To determine which of 13 crystals that contain gallium has a minimum optical phonon frequency of 45 cm⁻¹ (tolerance 3 cm⁻¹), successive r2SCAN calculations were performed in the unnamed code, one candidate at a time. Earlier calculations provide the mean nearest-neighbour distance of each candidate. These are collected in the following table.

```json
[
  {"candidate": "Ga3AlAs4 (R3m)", "mean nearest-neighbour distance (Å)": 2.45},
  {"candidate": "GaAlN2 (Pmc2_1)", "mean nearest-neighbour distance (Å)": 1.90},
  {"candidate": "GaIn2Sb3 (Imm2)", "mean nearest-neighbour distance (Å)": 2.72},
  {"candidate": "GaIn2P3 (Imm2)", "mean nearest-neighbour distance (Å)": 2.43},
  {"candidate": "GaIn4As2P3 (Imm2)", "mean nearest-neighbour distance (Å)": 2.54},
  {"candidate": "Al2Ga2InP5 (Imm2)", "mean nearest-neighbour distance (Å)": 2.39},
  {"candidate": "GaAgSe2 (I-42d)", "mean nearest-neighbour distance (Å)": 2.48},
  {"candidate": "Ga3BP3N (Cm)", "mean nearest-neighbour distance (Å)": 1.99},
  {"candidate": "GaIn5SbAs5 (P3m1)", "mean nearest-neighbour distance (Å)": 2.62},
  {"candidate": "AlGaIn2As4 (R3m)", "mean nearest-neighbour distance (Å)": 2.50},
  {"candidate": "Al5GaAs6 (Pmm2)", "mean nearest-neighbour distance (Å)": 2.46},
  {"candidate": "GaIn2As3 (Imm2)", "mean nearest-neighbour distance (Å)": 2.52},
  {"candidate": "Al3GaIn2N6 (P3m1)", "mean nearest-neighbour distance (Å)": 1.93}
]
```

In previous work on crystals that contain gallium, crystals with a larger mean nearest-neighbour distance were found for the most part to have a lower minimum optical phonon frequency. This observation informed the order in which candidates were examined. We began with GaAlN2, for which the minimum optical phonon frequency was calculated to be 148 cm⁻¹. To lower the value, a candidate with a larger mean nearest-neighbour distance was selected. GaIn2Sb3, with 2.72 Å, gave 43 cm⁻¹. As the value lies within the tolerance, this is the crystal sought, found after two runs.